Among 13 crystals of space group Imm2, a Debye temperature of 581 K (tolerance 10 K) is sought. Each candidate is calculated in turn with SevenNet-l3i5 using SevenNet 0.13.0.

The table below lists the mean atomic mass already known for each candidate.

\begin{tabular}{lr}
\hline
candidate & mean atomic mass (u) \\
\hline
TiCoNiSi6 & 37.1 \\
NbSi2C3 & 30.9 \\
YScInN3 & 48.5 \\
ZnCdHgSe3 & 102.5 \\
CrPd3Rh5 & 98.4 \\
CuSi2P3 & 35.4 \\
Mg2Hg3O5 & 73.0 \\
Al3As2P & 43.6 \\
AlB2N3 & 15.1 \\
HfGa2Cu2SnO8 & 49.4 \\
Al5AsP4 & 33.4 \\
Ta2W2Si7Ge & 83.2 \\
Pd3Rh5W & 113.1 \\
\hline
\end{tabular}

Among crystals of space group Imm2, a higher mean atomic mass mostly goes with a lower Debye temperature, according to earlier results. The search uses this.

The first candidate is Al3As2P, with a calculated Debye temperature of 382 K.

The result falls short of the target. Next is a crystal with a lower mean atomic mass, AlB2N3 (15.1 u), which gives 1187 K.

A linear estimate from the last two results gives a mean atomic mass of about 36.6 u. The closest remaining candidate is TiCoNiSi6 (37.1 u), which yields 446 K.

From the last two points, a linear estimate points to a mean atomic mass of roughly 33.1 u. Al5AsP4, with 33.4 u, is the nearest candidate left. Its result is 467 K.

The value is below the target, so NbSi2C3 comes next. Its mean atomic mass, 30.9 u, is lower, and its result is 578 K.

This is the crystal sought, and the search ends.